The aim here is to find the biaxial strain in the (001) plane at which the minimum direct gap of ZrO2 (P4_2/nmc) comes to 4.280 eV, within 0.005 eV. Each step is a revPBE calculation run in Elk. The crystal structures had been relaxed beforehand with a different method, PBEsol. Since calculations could be done at -1.5, -1, -0.5 and 0 % only, the question must be answered among these values.

At 0 %, the starting point, the result is 4.183 eV. Too low at the outermost setting: the remaining candidates all lie on one side. Moving to -0.5 %, we obtain 4.216 eV. Fitting a straight line to the last two runs puts the target at about -1.47 %. We take -1.5 %, as close as we can get, and find 4.279 eV. Since this is within the tolerance of the target value, the search is complete after three runs.

For reference, the table below gathers all the runs, in the order in which they were made.

```
strain (%)	minimum direct gap (eV)
0	4.183
-0.5	4.216
-1.5	4.279
```